This search aims to identify, among 12 crystals of space group R3m, one whose effective hole mass equals 0.460 mₑ within 0.040 mₑ. The effective hole mass of each candidate is computed individually with PW91 in SIESTA.

For each candidate, the band gap has already been calculated. The values are as follows.

```
candidate    band gap (eV)
GaAlP2               1.595
Mg3Hg2SeS4           0.515
AlInAs2              0.335
Sr4GeTe4Se           1.059
Cd7SeS6              0.750
Cd4HgS5              0.656
Mg2Zn2CdO5           0.865
GaInP2               0.484
ScZnTlO4             0.936
Ba4GeTe4Se           0.848
B7Sb4P3              0.417
MgCd4Te2Se3          0.358
```

Among crystals of space group R3m, earlier results indicate that a larger band gap mostly goes with a larger effective hole mass. The search uses this as a guide.

Beginning with Mg2Zn2CdO5, the calculation yields an effective hole mass of 1.032 mₑ.

Since the value exceeds the target, the next candidate should have a smaller band gap. The calculation for AlInAs2, whose band gap is 0.335 eV, gives 0.072 mₑ.

A straight line through the last two results puts the target at a band gap of about 0.549 eV. Of the remaining candidates, Mg3Hg2SeS4 comes closest (0.515 eV), and it gives 0.251 mₑ.

From the last two results, a straight line gives a band gap of about 0.725 eV as the estimate for the target. The candidate closest to it among those remaining is Cd7SeS6 (0.750 eV), for which the calculation gives 0.390 mₑ.

The straight line defined by the two most recent results reaches the target at a band gap near 0.868 eV. Accordingly, Ba4GeTe4Se is calculated next, its band gap of 0.848 eV being the closest among those left. The result is 0.556 mₑ.

The search was closed after five runs. The range in which the sought band gap should lie, 0.750 eV to 0.848 eV, was inferred from the accumulated results and the guiding rule. No untried candidate falls within it. The closest result was 0.390 mₑ, obtained for Cd7SeS6.